### Finding the biaxial strain in the (001) plane that gives SiC (zinc blende) the wanted band gap

At which biaxial strain in the (001) plane does the band gap of SiC (zinc blende) reach 1.22 eV, within 0.03 eV? I answer this question with PBEsol calculations in VASP. For this question, I am limited to 0, +1.5, +3 and +4.5 %.

I begin at +1.5 %, which gives 0.99 eV.
The value is too low. With only one run I cannot tell in which direction to move, so I try +3 % next and obtain 0.76 eV.
Fitting a straight line through the two latest runs, I estimate 0.0 %. At 0 %, the closest setting available, the value is 1.23 eV.
With this I have reached 1.22 eV within the tolerance, after three runs in all.